Which of 9 crystals of the CdI2 type that contain iodine has a band gap of 1.82 eV, within 0.09 eV? Candidates are calculated one after another with rev-vdW-DF2 in VASP. Below, the mean nearest-neighbour distance of each candidate is given as found in earlier calculations.

<table>
<tr><th>candidate</th><th>mean nearest-neighbour distance (Å)</th></tr>
<tr><td>ZnI2</td><td>2.855</td></tr>
<tr><td>PbI2</td><td>3.250</td></tr>
<tr><td>FeI2</td><td>2.803</td></tr>
<tr><td>MnI2</td><td>2.890</td></tr>
<tr><td>GeI2</td><td>3.018</td></tr>
<tr><td>MgI2</td><td>2.929</td></tr>
<tr><td>NiI2</td><td>2.721</td></tr>
<tr><td>CoI2</td><td>2.652</td></tr>
<tr><td>CdI2</td><td>3.011</td></tr>
</table>

In earlier results for crystals of the CdI2 type that contain iodine, crystals whose mean nearest-neighbour distance is larger mostly had a larger band gap. The search follows this rule within the family. For PbI2, the first candidate, the calculation gives 2.12 eV. Since the result exceeds the target, GeI2 follows, its mean nearest-neighbour distance being smaller at 3.018 Å. The result is 1.90 eV. Here the crystal that was looked for is found, and no further candidates are needed.